At which shear strain between [010] and [001] does the band gap of ZrPtS4 (P2/m) come to 0.914 eV, within 0.010 eV? The question was answered with LAK calculations carried out in VASP. The geometries were taken from an earlier relaxation with PBE+D3(BJ). Runs are available at 0, +2.25, +4.5 and +6.75 % and at no other settings, which means the setting in question can only be one of these.

The search begins at +2.25 %, where the result is 0.941 eV.

Since the value is too high and one run cannot indicate the direction, a second calculation is carried out at +6.75 %, with a result of 0.766 eV.

Because the target lies between the values found at +2.25 % and +6.75 %, the next setting is +4.5 %, where the result is 0.867 eV.

Although 0.914 eV falls between the results of the adjacent settings +2.25 % and +4.5 %, neither lies within the tolerance, so the search ends without a match. The best available setting is +2.25 %, giving 0.941 eV, and interpolating linearly between the two results gives about +3.1 %.